This section determines the pressure for which YAlN2 (P3m1) has a mean nearest-neighbour distance of 1.975 Å, with a tolerance of 0.001 Å. The calculations were done with CP2K 2026.2 at the PBEsol level. Settings other than 0, 1.5, 3 and 6 GPa cannot be run.

A first calculation at 0 GPa yields 1.987 Å. Given that the present value is too high and that pressure usually brings the atoms closer together, the appropriate next setting is 1.5 GPa. It gives 1.981 Å. A straight line through the last two runs reaches the target at about 3.0 GPa. The nearest available setting is 3 GPa, which gives 1.975 Å. The result is within the tolerance, so no further runs are needed. Total: three runs.